## Finding a target bulk modulus among elemental crystals

Among 17 elemental crystals, which one has a bulk modulus of 112.9 GPa, within 10.0 GPa? I find out with AM05 calculations in VASP, one crystal at a time. Before starting, I list the mean nearest-neighbour distance of the candidates, which earlier calculations have already provided.

```
candidate,structure,mean nearest-neighbour distance (Å)
Si,diamond,2.35
Ge,P4_32_12,2.49
Fe,fcc,2.40
Sb,Pm-3m,3.06
Ir,fcc,2.70
Ag,fcc,2.87
Ru,hcp,2.62
Hf,P6/mmm,2.91
Rb,bcc,4.91
Bi,Pm-3m,3.23
Se,Pm-3m,2.79
Pt,fcc,2.76
Ru,fcc,2.66
As,Pm-3m,2.69
Li,bcc,2.98
Co,hcp,2.43
K,fcc,4.72
```

Earlier results for elemental crystals show that those with a larger mean nearest-neighbour distance mostly have a lower bulk modulus. I use this to choose the next candidate.

My first calculation is for Ir, which gives 395.3 GPa.

I need a lower value, so I go to a crystal with a larger mean nearest-neighbour distance. For K, with 4.72 Å, I get 3.5 GPa.

Too low. The next candidate should have a smaller mean nearest-neighbour distance, so I pick Bi (3.23 Å), which gives 51.3 GPa.

I need a higher value, so I go to a crystal with a smaller mean nearest-neighbour distance. For Hf, with 2.91 Å, I get 115.4 GPa.

With this result I have found the crystal I was looking for.